The aim is the biaxial strain in the (001) plane at which KLaZr2O6 (Pmma) has a band gap of 3.22 eV (tolerance 0.01 eV). Runs were done with PBE in CP2K. The setting can only take the values -1.5, -0.75, 0, +0.75 and +1.5 %.

The initial calculation at 0 % gives 3.30 eV.

The value is above target. To find the direction, a second run at -1.5 % gives 3.35 eV.

A straight-line estimate through the last two runs gives about +2.40 %. Running the nearest setting, +1.5 %, yields 3.22 eV.

This meets the target within the tolerance. Total: three runs.